The question was at which pressure the mean nearest-neighbour distance of Na2Li2TeSe3 (P3m1) reached 2.7129 Å, within 0.0020 Å. We answered it with r2SCAN calculations in VASP 6.6.1. The answer had to come from runs at 0, 0.5, 1 and 1.5 GPa. Those were the only settings allowed.

A first run at 0 GPa came out at 2.7236 Å. We had a value that was too high. The physics was clear: pressure usually brings the atoms closer together. So 0.5 GPa came next. Its result was 2.7126 Å. The target was 2.7129 Å, and this result fell within the tolerance. The search ended.